**Tuning the volume per atom of Mg2SiO4 (Pnma) by strain along [100] under uniaxial stress**

Looking for the strain along [100] under uniaxial stress that gives Mg2SiO4 (Pnma) a volume per atom of 10.22 Å³ (within 0.01 Å³). Using r2SCAN in VASP 6.6.1. We can compute at -1.6, -0.8, 0, +0.8 and +1.6 % and at no other settings.

First run at 0 %: 10.27 Å³. So far the value is too high. We know that stretching a crystal usually gives it more volume. That points to -1.6 %, which gives 10.18 Å³. From a straight line through the last two results: about -0.89 %. Nearest setting, -0.8 %, gives 10.22 Å³. That is within the tolerance. We stop here.